# Search among crystals with the zinc-blende structure for a target maximum zone-centre phonon frequency without LO shift

The task is to pick out, from 10 crystals with the zinc-blende structure, a crystal whose maximum zone-centre phonon frequency without LO shift is 216.8 cm⁻¹ within 10.0 cm⁻¹. Candidates are run one after another with r2SCAN in the unnamed code.

Earlier calculations already give the mean nearest-neighbour distance of every candidate. Listed below.

\begin{tabular}{lr}
\hline
candidate & mean nearest-neighbour distance (Å) \\
\hline
InBi & 2.9257 \\
InP & 2.5578 \\
HgSe & 2.6775 \\
AlP & 2.3723 \\
CdS & 2.5452 \\
GaSb & 2.6551 \\
BeTe & 2.4496 \\
InAs & 2.6454 \\
InSb & 2.8389 \\
CdSe & 2.6559 \\
\hline
\end{tabular}

Past results for crystals with the zinc-blende structure: where the mean nearest-neighbour distance is larger, the maximum zone-centre phonon frequency without LO shift is mostly lower. Choosing candidates on that basis. First candidate: InSb, maximum zone-centre phonon frequency without LO shift 174.1 cm⁻¹. Since the last result is too low, tried HgSe (a smaller mean nearest-neighbour distance, 2.6775 Å) and got 115.4 cm⁻¹. This went the wrong way. HgSe does not follow the rule, so there is more to it than the mean nearest-neighbour distance. Search continues. Result below target. Next candidate CdS, whose mean nearest-neighbour distance of 2.5452 Å is smaller. It gives 228.0 cm⁻¹. From a linear estimate the target should lie at a mean nearest-neighbour distance of about 2.5584 Å. The nearest candidate still untried is InP, at 2.5578 Å, which gives 295.9 cm⁻¹. Against the rule of thumb, InP ends up further from the target. Evidently the mean nearest-neighbour distance alone does not decide it. Continuing the search. Result above target. Next candidate GaSb, whose mean nearest-neighbour distance of 2.6551 Å is larger. It gives 223.2 cm⁻¹. Match found: this is the crystal that was looked for. Search closed.